Search for the biaxial strain in its plane that yields a target band gap in AuCl (single layer)

A target band gap of 2.239 eV for AuCl (single layer), within 0.004 eV, is approached by varying the biaxial strain in its plane, with each run computed using PBE in GPAW. Runs could be performed at -1, -0.5, 0, +0.5 and +1 % only.

At −1 %, a value of 2.199 eV is obtained.

The value from the first run at an extreme setting was found to be too low, which left settings on one side only. 0 % was taken next and gave 2.239 eV.

The tolerance is therefore satisfied, and the search was completed after two runs.